The question addressed was at which biaxial strain in the (010) plane the strain normal to the plane of La4FeCuO8 (Cmmm) attains -1.1 %, within 0.1 %. It was answered by PET-OMat-S calculations performed with UPET. Runs are available at -1.6, -0.8, +0.8 and +1.6 % only.

Initially, -0.8 % was used, and 0.6 % was obtained. A value that is too high has been obtained up to this point. Since a crystal that is stretched in a plane usually gets thinner across it, the setting +1.6 % is selected next, and the result is -1.1 %. This lies within the tolerance, and the search is ended.